Which strain along [010] under uniaxial stress brings CuAg5Sn2 (Pmm2) to the wanted uniaxial stress?

We look for the strain along [010] under uniaxial stress at which the uniaxial stress of CuAg5Sn2 (Pmm2) reaches −0.447 GPa, within 0.080 GPa, and answer this with PW91 calculations in SIESTA. We restrict the search to -1, -0.5, +0.5 and +1 %, since the setup allows runs at these settings only.

At +1 %, the first calculation yields 0.639 GPa.

The result so far is too high. Since more stretching needs more tensile stress, the search moves to −0.5 %, which gives −0.444 GPa.

This lies within the tolerance, and the search closes after two runs.